### Picking out one of the crystals that contain tin by its maximum zone-centre phonon frequency without LO shift

We're looking among 11 crystals that contain tin for one with a maximum zone-centre phonon frequency without LO shift of 221 cm⁻¹, give or take 20 cm⁻¹. Each candidate is calculated with PET-MAD-S 1.6 in UPET 0.3.1, one after the other. We start with the mean atomic mass, which is known for all of them.

\begin{tabular}{lrr}
\hline
candidate & structure & mean atomic mass (u) \\
\hline
In2SnF6 & Fm-3m & 51.37 \\
AgAuPd6Sn4 & P-3m1 & 118.18 \\
LiCu3Sn2 & P-3m1 & 72.50 \\
LiAlPtSn & F-43m & 86.93 \\
Si3GeSnC3 & Cm & 38.95 \\
K2SnI6 & Fm-3m & 106.48 \\
LaSn3 & Cu3Au type & 123.76 \\
SiGeSn2O8 & R3m & 38.84 \\
CsRbSnI5F & Imm2 & 110.07 \\
BeAg2SnS4 & I-4 & 58.96 \\
InAuPdSn & P3m1 & 134.23 \\
\hline
\end{tabular}

Among crystals that contain tin, a higher mean atomic mass has mostly gone with a lower maximum zone-centre phonon frequency without LO shift in earlier results, so we can use the mean atomic mass as a guide.

For the first run we take BeAg2SnS4 and get 520 cm⁻¹. Since that's too high, we look for a higher mean atomic mass. For LiAlPtSn the mean atomic mass is 86.93 u, and the result is 348 cm⁻¹. Fitting a straight line through the last two results gives a mean atomic mass near 107.58 u. We pick K2SnI6, at 106.48 u, the nearest one left, and get 162 cm⁻¹. So where does that leave us? Going by the results so far and the rule we used to steer the search, the crystal we want should have a mean atomic mass somewhere between 86.93 u and 106.48 u. None of the candidates we haven't tried yet falls in that window. The closest we got was K2SnI6, at 162 cm⁻¹, so after three runs this is where the search ends without a match.